## The biaxial strain in the (001) plane at which WMoO6 (P4mm) reaches a given mean nearest-neighbour distance

The task here is to find the biaxial strain in the (001) plane at which the mean nearest-neighbour distance of WMoO6 (P4mm) comes to 1.8146 Å, within 0.0010 Å. We answer it by calculation with PBEsol in GPAW. Only a discrete set of settings can be examined here, namely -2, -1, 0 and +1 %.

At -2 %, the starting point, the result is 1.7877 Å. The value so far is too low. Since stretching a crystal usually moves its atoms apart, the next setting lies on the side that corrects this, and it is -1 %. It gives 1.7960 Å. Drawing a straight line through the last two results, we expect the target at about +1.2 %. The closest setting we can use is +1 %. It gives 1.8148 Å. The target of 1.8146 Å is thus met within the tolerance, and the search ends.